At which pressure does the volume per atom of NaBr (rock salt) reach 24.1 Å³, within 0.1 Å³? Calculations with PBEsol in GPAW 26.7.0 answer this. The choice of setting is limited to 0, 0.5, 1, 1.5 and 2 GPa.

Start at 0 GPa. The result is 26.0 Å³. The result is too high. Recall that pressure lowers the volume per atom. We therefore try 1 GPa and get 25.0 Å³. Draw a straight line through the last two results. It meets the target near 1.90 GPa. So the next run is at 2 GPa, which gives 24.1 Å³. This is within the tolerance of the target value. We stop here after three runs.